A crystal with an effective hole mass of 0.264 mₑ, within a tolerance of 0.020 mₑ, is sought among 12 crystals of space group Pm. Calculations are performed one crystal at a time, with r2SCAN in VASP 6.6.1.

Values of band gap from earlier calculations are given for all candidates in the following table.

```
candidate     band gap (eV)
Ga8Sb2As3P3             0.5
ZnCd4HgTe6              0.8
Mg3Zn2Cd3Se8            1.8
Zn5HgS6                 1.8
Ga4SbAsP2               0.6
AlIn3Sb4                0.4
Si7GeC8                 2.5
Al8SbAs7                1.6
Al3Ga5C6                0.9
Ga3In2B3N8              0.7
ScGaIn2N4               1.3
Y2Sc5InN8               0.8
```

The choice of candidates is guided by earlier results for crystals of space group Pm, in which a larger band gap mostly goes with a larger effective hole mass.

The search begins with Ga3In2B3N8, giving 0.644 mₑ. As the last result is too high, AlIn3Sb4, with a smaller band gap (0.4 eV), was calculated next and gave 0.083 mₑ. A linear estimate from the last two points places the target near a band gap of 0.5 eV. The closest remaining candidate is Ga8Sb2As3P3, at 0.5 eV, which yielded 0.138 mₑ. As the last result is too low, Ga4SbAsP2, with a larger band gap (0.6 eV), was calculated next and gave 0.192 mₑ. The range from 0.6 eV to 0.7 eV is indicated for the band gap of the wanted crystal by the results so far and by the rule used to guide the search. No untried candidate is found in that range, so the search is closed without a result. The closest value obtained was that of Ga4SbAsP2, 0.192 mₑ.